The workflow varies the biaxial strain in the (0001) plane for LiNbO3 (R3c). It stops when the calculated volume per atom is within 0.1 Å³ of 10.6 Å³. All runs use PBE in VASP 6.6.1. Only the settings -1.5, -0.75, 0, +0.75 and +1.5 % are available for runs.

The starting setting is 0 %. The calculated value there is 10.9 Å³.
The value so far is too high. Since stretching a crystal usually gives it more volume, the next setting is taken from the side this points to. That setting is −0.75 %. It gives 10.8 Å³.
Fitting a straight line to the last two runs gives an estimate of −2.25 %. The run is made at −1.5 %, the nearest available setting. The result is 10.6 Å³.
The target of 10.6 Å³ is reached within the tolerance. The search stops after three runs.